This page tracks a search through 9 crystals of space group R3m for an effective electron mass of 1.5 mₑ within 0.1 mₑ, with each candidate calculated separately in VASP at the LAK level. Before these calculations, all structures were relaxed with PBE. From previous calculations we already know the band gap of each candidate. These values are listed here.

| candidate | band gap (eV) |
|---|---|
| HfTiPb2O6 | 3.18 |
| AlInB2N4 | 1.21 |
| HgPbTeSe | 0.38 |
| Ga4InAs5 | 0.55 |
| ZnPbTeSe | 0.94 |
| CdPbTeSe | 0.58 |
| AlB3N4 | 3.88 |
| CsRbCl2O6 | 5.92 |
| Cu3TeS3Cl | 1.05 |

Since earlier results for crystals of space group R3m show that those with a larger band gap mostly have a larger effective electron mass, we let the band gap guide which candidate comes next.

The first candidate is AlInB2N4, and its effective electron mass comes out as 0.4 mₑ.

Because the result is too low, we choose CsRbCl2O6 next, whose band gap of 5.92 eV is larger. Its value is 1.5 mₑ.

This crystal therefore fulfils the search, which ends after two runs.